At which pressure does the density of K4NaCl5 (I4/m) come to 1.93 g/cm³, within 0.03 g/cm³? This question is addressed by PBE calculations performed with VASP. No settings other than 0, 2, 4 and 8 GPa were included in the calculations.

At 2 GPa, the first run returns 2.12 g/cm³.

The present value is too high. Because pressure raises the density, the appropriate next setting is 0 GPa, and this yields 1.93 g/cm³. The result agrees with 1.93 g/cm³ to within the tolerance, so the search ends here, after two runs in total.